The question here is at which biaxial strain in the (001) plane the strain normal to the plane of HfC (rock salt) reaches 0.443 %, to within 0.040 %. We answer it with PW91 calculations in GPAW. Keep in mind that the search is limited to the settings -1, -0.5, +0.5 and +1 %, because runs can only be carried out at these.

To start, we try -0.5 %, which gives 0.212 %.

The result so far is too low. Since a crystal that is stretched in a plane usually gets thinner across it, the next setting should lie on the side that corrects this, so we ran -1 %, which gave 0.430 %. That is close enough to the target of 0.443 %, and no further runs were needed. In total the search took two runs.